# Search for a target mean nearest-neighbour distance among crystals of three elements

Among 10 crystals of three elements, a crystal with a mean nearest-neighbour distance of 2.5271 Å, within 0.0300 Å, was sought by calculating the mean nearest-neighbour distance of one candidate after another with WC in SIESTA.

The following table lists the candidates with their previously known mean atomic masses.

```
candidate,structure,mean atomic mass (u)
RuWO4,Cmmm,58.2
Cu3AuAs2,P-4m2,89.6
AlGa3Sb4,R3m,90.4
InAu2Pd,I-4m2,153.8
BaBrF,P4/nmm,78.7
TaNb2N3,P-62m,68.1
GaAlP2,Cm,39.7
Zn3TeS2,I-4m2,64.6
InCuAg2,P3m1,98.5
AlNiAg3,Cm,81.9
```

In earlier results for crystals of three elements, the mean atomic mass and the mean nearest-neighbour distance mostly rise together, and this relation guided which candidate came next. Starting with GaAlP2, the calculation gives a mean nearest-neighbour distance of 2.3725 Å. The result lies below the target, and the search moves to a higher mean atomic mass. For Zn3TeS2 (64.6 u) the calculation yields 2.4069 Å. A linear estimate from the two latest results places the target near a mean atomic mass of 151.6 u. The nearest remaining crystal is InAu2Pd (153.8 u), which yields 2.8988 Å. From the last two results, a linear estimate points to a mean atomic mass of about 86.4 u. Among the crystals not yet calculated, Cu3AuAs2 lies nearest, at 89.6 u, and gives 2.5117 Å. Its result meets the target of 2.5271 Å within the tolerance, which identifies it as the crystal sought.